Finding the biaxial strain in the (0001) plane at which CdS (wurtzite) reaches a target density

Here is how I found the biaxial strain in the (0001) plane at which CdS (wurtzite) has a density of 4.695 g/cm³, to within 0.010 g/cm³. All runs were done with Stillinger-Weber in LAMMPS. I should add that I can only run the calculations at -1, 0, +1 and +2 % and at nothing in between.

I started at 0 % and got 4.830 g/cm³.
The value so far was too high, and since stretching a crystal usually lowers its density, the next setting had to lie on the side that corrects this. I chose +2 %, which gave 4.689 g/cm³.
Since this lies within the tolerance, the search was complete after two runs.